Among 9 lanthanum-doped crystals that contain oxygen, which one reaches a substitution energy of 0.61 eV, within 0.08 eV? We calculate the substitution energy with PET-MAD-S 1.6 in UPET 0.3.1, candidate by candidate.

Previous calculations already give one property for each candidate. That property is the change in volume per atom. The table shows it.

```
candidate   crystal structure                                                                defect  change in volume (%)
BaTiO3                    R3m  La-doped, −1.6% biaxial strain in the (0001) plane, cell of 35 atoms                  -1.4
Sr2TiNbO6                I4/m                                            La-doped, cell of 30 atoms                   0.2
Mg2Zn3CdO6                 Cm                                            La-doped, cell of 36 atoms                   3.6
BaSrIn2O5                  Cc                                            La-doped, cell of 36 atoms                  -0.7
SrTiO3       cubic perovskite                                            La-doped, cell of 40 atoms                   0.2
BaSrZrGeO6              F-43m                                            La-doped, cell of 40 atoms                  -0.4
YAuO2                P6_3/mmc                                            La-doped, cell of 32 atoms                   2.1
MgZnO2                     Cm                                            La-doped, cell of 24 atoms                   5.9
Sr2TiRuO6              P4/mmm                                            La-doped, cell of 40 atoms                   0.3
```

Earlier results on lanthanum-doped crystals that contain oxygen help here. Where the change in volume per atom is larger, the substitution energy is mostly higher. The next candidate is chosen on this basis.

The first candidate is La-doped BaTiO3. Its substitution energy comes out as -1.20 eV.

Too low. The next choice is La-doped Mg2Zn3CdO6, whose change in volume per atom is larger, at 3.6 %. Its result is -0.45 eV.

We are below the target. We pick a crystal with a larger change in volume per atom. That is La-doped MgZnO2, with 5.9 %, and it gives 0.64 eV.

This crystal is the one sought. The search took three runs.